# Finding the thickness of a hydrogen-capped film with (110) faces at which Si (diamond) reaches a target minimum direct gap

This section seeks the thickness of a hydrogen-capped film with (110) faces that brings the minimum direct gap of Si (diamond) to 2.877 eV, within 0.060 eV. The calculations are done with HSE06 in Quantum ESPRESSO. Before these calculations, all structures were relaxed with PBEsol. Within this work, runs are possible at 3.8, 5.8, 7.7 and 9.6 Å and at no other settings.

With 7.7 Å as the first setting, the result is 1.867 eV.

One run does not reveal in which direction a higher value lies, so a second run is made at 9.6 Å. The result is 1.695 eV.

With the last step in the wrong direction, 5.8 Å on the other side comes next, giving 2.172 eV.

The direction was right but the step too small, so the run continues further at 3.8 Å, which yields 2.877 eV.

The tolerance is satisfied at this point, which concludes the search.